The question was which of 12 crystals of three elements came to a minimum direct gap of 3.91 eV, within 0.20 eV. Candidates were calculated one after the other with HSE06 in VASP. Geometry: relaxed with r2SCAN prior to the calculations recorded here. Known beforehand, the mean atomic mass of each candidate is listed below.

| candidate | mean atomic mass (u) |
|---|---|
| CaTiO3 (I4/mcm) | 27.2 |
| LuAl3C3 (P6_3/mmc) | 41.7 |
| Mg5Zn2Se7 (Immm) | 57.5 |
| Y3Sc4N7 (C2/m) | 38.9 |
| Cd2TeSe (P-4m2) | 107.8 |
| HfNiO3 (R3c) | 57.0 |
| Ca2SiO4 (I4/mmm) | 24.6 |
| MgSnP2 (R3m) | 51.2 |
| SrTiO3 (I4/mcm) | 36.7 |
| CsCd4P3 (P4/mmm) | 84.4 |
| In4As3P (R3m) | 89.4 |
| GaInSe2 (R3m) | 85.6 |

The next candidate was chosen using earlier results for crystals of three elements, in which a higher mean atomic mass mostly came with a smaller minimum direct gap.

Started with CsCd4P3, which gave 1.20 eV. Since the value was too low, the next candidate needed a lower mean atomic mass. MgSnP2, at 51.2 u, was run and gave 0.44 eV. The run on MgSnP2 did not follow the rule of thumb and took the result away from the target. Other factors besides the mean atomic mass were at work. The search went on. Result too low. Moved to a lower mean atomic mass with CaTiO3 (27.2 u): 3.77 eV. The value fell within the tolerance, so the search ended with this crystal.